The aim is to find, by calculation with PBEsol in the unnamed code, the pressure for which the volume per atom of Sn (I4_1/amd) equals 27.9 Å³ within 0.2 Å³. Calculations are available at -2, -1, 0, 0.9, 1.8, 2.1, 4.2, 4.5, 9, 15, 18, 22.5, 30, 45 and 60 GPa and at no other settings.

We begin at 0.9 GPa, where the calculation yields 26.5 Å³. The value so far is too low. Since pressure lowers the volume per atom, the next setting is -1 GPa, which gives 27.4 Å³.

The linear estimate from the last two runs is about -2.06 GPa, and the nearest available setting, -2 GPa, yields 27.9 Å³. Here the result agrees with the target of 27.9 Å³ to within the tolerance, and the search closes after three runs.